Using r2SCAN in the unnamed code, the elastic constant C12 was calculated for one candidate at a time, to find which of 12 crystals of two elements reaches 106.65 GPa, within 5.00 GPa.

The table lists the volume per atom of the candidates, as obtained in earlier calculations.

\begin{tabular}{lr}
\hline
candidate & volume per atom (Å³) \\
\hline
Sn3N4 (P31c) & 16.90 \\
Y2O3 (P-4m2) & 15.64 \\
HfO2 (P4\_2/nmc) & 11.09 \\
CdTe (R3m) & 35.27 \\
LaS (rock salt) & 25.52 \\
SiSn7 (P3m1) & 33.24 \\
ZrCo2 (cubic Laves) & 13.33 \\
InSb (wurtzite) & 35.22 \\
Cu2O (Pn-3m) & 12.76 \\
YCd3 (Fm-3m) & 22.66 \\
Mg3As2 (P-3m1) & 21.17 \\
La2O3 (P-4m2) & 18.70 \\
\hline
\end{tabular}

For crystals of two elements, previous calculations suggest a simple rule: where the volume per atom is larger, the elastic constant C12 is mostly lower. The next candidate is picked accordingly. The first candidate is HfO2, whose elastic constant C12 comes out at 247.18 GPa. The result lies above the target. We therefore moved to a larger volume per atom and tried SiSn7 (33.24 Å³), which gives 30.78 GPa. A straight-line estimate through the last two results lands at a volume per atom of about 25.47 Å³. Since LaS, at 25.52 Å³, is closest among the rest, it was run next and gave 26.16 GPa. Here LaS moved the result away from the target, against expectation from the rule of thumb. The volume per atom alone does not settle it, and we go on. Since the value is too low, the next candidate should have a smaller volume per atom. That is ZrCo2, at 13.33 Å³, and it yields 150.01 GPa. A straight line through the last two results puts the target at a volume per atom of about 17.60 Å³. Of the crystals left, Sn3N4 comes nearest (16.90 Å³), and it gives 96.24 GPa. A linear estimate from the last two results points to a volume per atom near 16.21 Å³. The closest remaining candidate is Y2O3, at 15.64 Å³, which yields 109.49 GPa. So this is the crystal we were after, and no further candidates need checking.